We search for the pressure that gives YNi4B (P6/mmm) a lattice parameter c of 6.944 Å within 0.006 Å. The lattice parameter c is calculated with SevenNet-0 in SevenNet. Only the settings 0, 2.5, 5, 7.5 and 10 GPa are available for calculation.

Starting at 2.5 GPa, the result is 6.913 Å.

The last result was too low. The relevant physical fact is that pressure usually shortens the lattice parameters. Accordingly, 0 GPa was chosen next. This run gave 6.947 Å.

This is within the tolerance. The search is complete.